Tuning the minimum direct gap of CaBHO3 (P2_1/c) by biaxial strain in the (001) plane

The question for CaBHO3 (P2_1/c) is which biaxial strain in the (001) plane puts its minimum direct gap at 4.893 eV, allowing 0.008 eV either way. We find out with PBE calculations in CP2K. Only the settings -2, -1, 0, +1 and +2 % were available for the calculations.

The search begins at -1 %, with a result of 4.979 eV. Since the value is too high and one run leaves the direction open, we add a run at +1 %, giving 4.911 eV. We are closer, but not there yet, so we continue in the same direction to +2 %, which gives 4.869 eV. Neither +1 % nor +2 % brings the result within the tolerance, although the target of 4.893 eV lies between the two, and no setting sits between them. The best we can do is +1 %, which gives 4.911 eV. Drawing a straight line between the two results, the target would be reached at about +1.4 %.

The table below lists all the runs described above, in the order in which they were made.

| strain (%) | minimum direct gap (eV) |
|---|---|
| -1 | 4.979 |
| 1 | 4.911 |
| 2 | 4.869 |